The task is to find the share of Sn replaced by Zr at which the mean nearest-neighbour distance of BaSnPCl (single layer) reaches 2.7748 Å, within 0.0060 Å. We answer this with PBEsol calculations in GPAW 26.7.0. The settings we are able to run are 0, 25, 50, 75 and 100 %, and no others.

We start at 0 % and get 2.8686 Å.

The first run used the setting at one end of the range, and its result was already too high. That leaves only the settings on one side, so the next run uses 50 %, which gives 2.7532 Å.

The runs at 0 % and 50 % bracket the target. We go to 25 %, between them, and get 2.7719 Å.

This value is close enough to the target, and we stop after three runs.

For the record, interpolation between runs gives about 24.3 % for exactly 2.7748 Å.